# Searching crystals of space group C2/m for a target Young's modulus

We search 9 crystals of space group C2/m for one with a Young's modulus of 282.51 GPa, within 10.00 GPa, computing candidates one by one with PET-OMAD-S in UPET 0.3.1. The table below lists the formation energy for each candidate, as known from earlier calculations.

| candidate | formation energy (eV/atom) |
|---|---|
| CaAs3 | -0.582 |
| Tl2BiSbS4 | -0.386 |
| NbSb2 | -0.325 |
| Sc5AlN6 | -1.928 |
| Hf3Ti2WN6 | -1.610 |
| InCdS2Br | -0.688 |
| ZrNb7N8 | -1.309 |
| Ta2Nb2V3N7 | -1.167 |
| Zr2HfN3 | -1.970 |

Among crystals of space group C2/m, a higher formation energy has mostly gone with a lower Young's modulus in earlier results, and the search uses this as a guide. First up is Sc5AlN6: 380.62 GPa. With the result too high, we turn to ZrNb7N8, which has a higher formation energy (-1.309 eV/atom). Result: 359.03 GPa. Above target, so we choose a higher formation energy. Ta2Nb2V3N7 (-1.167 eV/atom) gives 277.42 GPa. With this result, the crystal that was looked for is found after three runs.